The task is to find one of 11 sheets that contain bromine whose electron affinity is 5.95 eV, within 0.07 eV. The electron affinity is obtained from calculations with rev-vdW-DF2 in VASP, made for a single candidate at a time. The table below gives the mean nearest-neighbour distance of every candidate, taken from earlier calculations.

```
candidate                   form  mean nearest-neighbour distance (Å)
MoBr2O2                 2 layers                                2.039
Ge2PBr                  2 layers                                2.500
La2GeBr2                2 layers                                3.070
Cd3Br4Cl2           single layer                                2.725
CdNi2Br6            single layer                                2.567
Al2InTlBr8              2 layers                                2.624
SbBrO               single layer                                2.553
BiBr3               single layer                                2.892
GaSBr               single layer                                2.464
CdPbBr4             single layer                                2.856
CoBr2       parallel, Br over Co                                2.567
```

Earlier results for sheets that contain bromine show that those with a larger mean nearest-neighbour distance mostly have a smaller electron affinity. This guides the choice among the candidates.

We begin with Cd3Br4Cl2, for which the calculation gives 4.22 eV. This is too low, so a crystal with a smaller mean nearest-neighbour distance comes next: MoBr2O2, whose mean nearest-neighbour distance is 2.039 Å. It gives 5.91 eV. This meets the target 5.95 eV within the tolerance, and the search among the crystals concludes after two runs.